The question now is which of 12 crystals that contain hafnium has a formation energy of −1.87 eV/atom, to within 0.10 eV/atom. I calculate the formation energy with PBEsol in GPAW, one candidate at a time. From earlier calculations I already know the volume per atom of each candidate:

```
candidate          volume per atom (Å³)
ZrHf2CN2 (I4mm)                    11.8
Hf4Co7Ge6 (Im-3m)                  13.7
HfTi2Pb3O9 (Pm)                    13.1
Ba2SrHf3O9 (Cmmm)                  14.3
ZrHf2SiO8 (Pmm2)                   10.5
HfCu (CsCl type)                   16.4
HfGeO3 (Amm2)                      13.8
HfNbNi2 (P4/mmm)                   14.8
ZrHfTiGeO8 (P222)                  10.3
HfTiPb2O6 (R3m)                    13.2
ScHf2C3 (P-3m1)                    12.3
HfNb3Si2Ge2 (Pm)                   16.2
```

I rely on a pattern seen earlier for crystals that contain hafnium: those with a larger volume per atom mostly show a higher formation energy.

1. My first choice is HfTiPb2O6, with a result of −2.45 eV/atom.
2. The result is too low. The next candidate should have a larger volume per atom, so I take HfNbNi2, with 14.8 Å³, and obtain −0.22 eV/atom.
3. A straight line through the last two results puts the target at a volume per atom of about 13.6 Å³. Of the crystals left, Hf4Co7Ge6 comes nearest, at 13.7 Å³, and it gives −0.67 eV/atom.

After three runs, I have to stop the search here. From the results so far and the rule that guided it, the crystal I want should have a volume per atom between 13.2 Å³ and 13.7 Å³, but none of the candidates I have not yet tried falls in that range. The closest I came was HfTiPb2O6, with −2.45 eV/atom.